# Search over strain along [010] under uniaxial stress for a wanted density in SrCuO2 (Cmcm)

Goal: the strain along [010] under uniaxial stress at which SrCuO2 (Cmcm) has a density of 5.465 g/cm³, within 0.004 g/cm³. Calculations with MACE-MPA-0 in MACE 0.3.16. The settings are limited to -2, -1, 0, +1 and +2 %.

At +2 % the result is 5.443 g/cm³. The result so far is too low, and stretching a crystal usually lowers its density. +1 % is therefore next and gives 5.466 g/cm³. That meets the target of 5.465 g/cm³ within tolerance after two runs. Search complete.